Search over thickness of a film with (001) faces for a given work function in Ga3Os (P4_2/mnm)

Calculations with PBEsol in GPAW serve to determine the thickness of a film with (001) faces at which Ga3Os (P4_2/mnm) reaches a work function of 4.538 eV, within 0.005 eV. Calculations can be carried out only at the following settings: 6.7, 10.1, 13.5 and 16.9 Å.

Starting at 16.9 Å, the result is 4.640 eV.
With the first run at the end of the available range and its result too high, all remaining candidates lie on one side. 13.5 Å is tried next and gives 4.626 eV.
Since the last step was too small, the next run goes further, to 10.1 Å, and gives 4.605 eV.
Right direction, but not far enough yet. At 6.7 Å, further along, the result is 4.535 eV.
That result lies within the tolerance, so the search stops here after four runs.

All runs described above are listed below in the order in which they were made.

```json
[
  {"thickness (Å)": 16.9, "work function (eV)": 4.640},
  {"thickness (Å)": 13.5, "work function (eV)": 4.626},
  {"thickness (Å)": 10.1, "work function (eV)": 4.605},
  {"thickness (Å)": 6.7, "work function (eV)": 4.535}
]
```